Screening crystals that contain aluminium for a target minimum direct gap

The task is to find, among 8 crystals that contain aluminium, a crystal whose minimum direct gap is 6.51 eV within 0.09 eV. Each candidate is computed in turn with r2SCAN in the unnamed code.

Here are the candidates together with their volume per atom, taken from earlier calculations.

```
candidate,volume per atom (Å³)
AlGa4P5 (R3m),20.3
YAlIn2O6 (R3),11.8
AlGa4As3P2 (I-4m2),21.7
Al5GaSb6 (P3m1),29.4
AlIn5N6 (Pmm2),14.6
BeAl2SiAs4 (I-42m),20.9
AlN (rock salt),8.2
Al4SbAs3 (Cm),24.4
```

Earlier results for crystals that contain aluminium show that those with a larger volume per atom mostly have a smaller minimum direct gap. This guides the choice of the next candidate.

1. Starting with AlGa4As3P2, the calculation gives a minimum direct gap of 1.72 eV.
2. As the value falls short of the target, the next candidate should have a smaller volume per atom. This is AlN, at 8.2 Å³, which gives 6.55 eV.

That result matches the target of 6.51 eV, and the search stops after two runs.